## Search for a target mean nearest-neighbour distance among crystals that contain oxygen

This section searches 10 crystals that contain oxygen for a crystal with a mean nearest-neighbour distance of 1.75 Å, allowing a deviation of 0.01 Å. Calculations with LDA+U in Quantum ESPRESSO are carried out for one candidate after another.

The following table gives the known mean atomic mass of every candidate.

<table>
<tr><th>candidate</th><th>mean atomic mass (u)</th></tr>
<tr><td>MgZnO2 (Pmmn)</td><td>30.42</td></tr>
<tr><td>TiGeO4 (Cmmm)</td><td>30.75</td></tr>
<tr><td>TiO2 (P4_2/mnm)</td><td>26.62</td></tr>
<tr><td>SrZrO3 (cubic perovskite)</td><td>45.37</td></tr>
<tr><td>MgZnO2 (P3m1)</td><td>30.42</td></tr>
<tr><td>Ba2TiSiO6 (Fm-3m)</td><td>44.66</td></tr>
<tr><td>SiO2 (P4_2/mnm)</td><td>20.03</td></tr>
<tr><td>VCdO3 (Cmcm)</td><td>42.27</td></tr>
<tr><td>Mg5HgO6 (P-6m2)</td><td>34.84</td></tr>
<tr><td>TiSi3O8 (Immm)</td><td>21.68</td></tr>
</table>

The choice is guided by earlier results for crystals that contain oxygen, in which a higher mean atomic mass was mostly accompanied by a larger mean nearest-neighbour distance.

Starting with Ba2TiSiO6, the search obtains a mean nearest-neighbour distance of 2.04 Å. The result lies above the target, so the search turns to TiO2, whose mean atomic mass of 26.62 u is lower. Its calculated value is 1.94 Å. Because the last result is too high, the search moves to a crystal with a lower mean atomic mass, namely SiO2 (20.03 u). The result is 1.76 Å. Since this result is within the tolerance of the target value, the search among the candidates is complete.